Using PET-OMat-S in UPET, we searched for the pressure that brings the density of Sc3In2N5 (Immm) to 6.23 g/cm³, with a tolerance of 0.03 g/cm³. Only the settings 0, 5, 10 and 20 GPa were available for runs, and no values between them have been computed.

The search opened with a run at 0 GPa, which gave 5.94 g/cm³. The value obtained so far was too low, and since pressure raises the density, the search moved to 5 GPa, which gave 6.10 g/cm³. From a linear estimate based on the last two runs we expected the target at about 9.1 GPa, so we ran at 10 GPa, the closest setting available, and obtained 6.25 g/cm³. That is close enough to the target of 6.23 g/cm³, and no further runs were needed.